Task: find which of 14 crystals of four elements has an effective hole mass of 1.86 mₑ, within 0.06 mₑ. Effective hole mass is calculated one candidate at a time with RPBE in GPAW. Geometries come from an earlier relaxation with PBE. The candidates and their minimum direct gaps, from earlier calculations:

| candidate | minimum direct gap (eV) |
|---|---|
| Mg2TiSiO6 (R3) | 3.50 |
| GaCuPCl (R3m) | 1.47 |
| NaLaHf2S6 (Amm2) | 1.47 |
| Sc3Al3Ga2N8 (P3m1) | 2.67 |
| Li2TaNbO6 (R3) | 4.14 |
| ZrHfPb2O6 (P4mm) | 2.46 |
| AlGaInP3 (Cm) | 1.61 |
| TiMoBi2O8 (C2) | 1.73 |
| Li2TaNbSe6 (R3) | 0.86 |
| Al2In4AsP5 (Pm) | 0.92 |
| Sr2TiSnO6 (P4/m) | 3.03 |
| Tl3BiSbCl9 (P3m1) | 2.85 |
| Si2GeSnO8 (Pmmm) | 1.60 |
| Mg2SiGeO6 (R3) | 4.66 |

For crystals of four elements, earlier results link a larger minimum direct gap to a larger effective hole mass in most cases. This trend guides which candidate comes next.

The first candidate is Tl3BiSbCl9, with an effective hole mass of 0.91 mₑ.

The value is too low. Mg2SiGeO6, whose minimum direct gap is larger at 4.66 eV, gives 2.23 mₑ.

Linear estimate: minimum direct gap near 4.15 eV. The nearest remaining candidate, Li2TaNbO6 at 4.14 eV, gives 1.86 mₑ.

The result lies within the tolerance, so the search stops at this crystal.